Finding the biaxial strain in its plane that gives GeSnBi4Se8 (single layer) a chosen film height

This page records a search for the biaxial strain in its plane at which the film height of GeSnBi4Se8 (single layer) comes to 10.73 Å, with a tolerance of 0.02 Å. All runs use r2SCAN+D3(BJ) in GPAW 26.7.0. The set of possible runs is fixed: 0, +1, +2 and +4 %.

We start at +4 %, which gives 10.39 Å.
The first setting tried sits at the edge of the range, and the result was too low. Only settings on one side are left to try. +1 % comes next and yields 10.73 Å.
That is close enough to the target of 10.73 Å, and the search stops after two runs.